## Search over isotropic strain for a target band gap in HfS2 (CdI2 type)

The question was at which isotropic strain the band gap of HfS2 (CdI2 type) reaches 0.53 eV, within 0.03 eV. We answered it with PBE+D3(BJ) calculations in the unnamed plane-wave code. Calculations could be set up at -2.5, -2, -1.5, -1, -0.5, 0, +0.5, +1.5, +2 and +2.5 % and at no other settings.

A first run was made at -1.5 % and gave 0.63 eV.

Because the value was too high and one run gave no direction, we made a second run at -0.5 %. It came out at 0.78 eV.

Drawing a straight line through the last two results put the target near -2.17 %. The closest setting we could use was -2 %. It gave 0.55 eV.

With that, the target was met and the search was closed.